Using HSE06 in the unnamed plane-wave code, the lattice parameter c of 13 crystals of space group R-3c is calculated one candidate at a time until one lies within 0.1000 Å of 14.0996 Å. The known mean atomic mass of the candidates is as follows.

| candidate | mean atomic mass (u) |
|---|---|
| CuAu2Sn3 | 136 |
| In2S3 | 65 |
| Ni3C | 47 |
| ScGaO3 | 33 |
| Y2O3 | 45 |
| In2O3 | 56 |
| Ga2O3 | 37 |
| Zr3O | 72 |
| SeO3 | 32 |
| Mg3N2 | 20 |
| LuGaO3 | 59 |
| SrZrO3 | 45 |
| SrHfO3 | 63 |

The choice is guided by earlier results for crystals of space group R-3c, in which a higher mean atomic mass mostly coincides with a larger lattice parameter c.

A first calculation for LuGaO3 gives 12.8290 Å. Being below the target, this calls for a higher mean atomic mass. Zr3O, at 72 u, gives 15.5521 Å. Joining the last two results by a straight line gives about 65 u as the mean atomic mass for the target. In2S3, with 65 u, is nearest among those left and gives 17.6679 Å. Against the rule of thumb, the value for In2S3 departs from the target. The mean atomic mass is therefore only a partial guide, and the search continues. Being above the target, this calls for a lower mean atomic mass. SrHfO3, at 63 u, gives 14.1203 Å. This crystal satisfies the tolerance and is the one looked for, and the search concludes after four runs.